We look for the biaxial strain in the (010) plane that brings the volume per atom of Cu2SiS3 (Cmc2_1) to 17.76 Å³, within 0.02 Å³, calculating each setting with r2SCAN in the unnamed plane-wave code. We can only run the calculations at 0, +0.75, +1.5 and +2.25 %.

We start at 0 % and get 17.45 Å³. Our value is too low, and stretching a crystal usually gives it more volume. The search therefore moves to +1.5 %, where we get 17.77 Å³. That result is close enough to the target of 17.76 Å³, and we stop after two runs.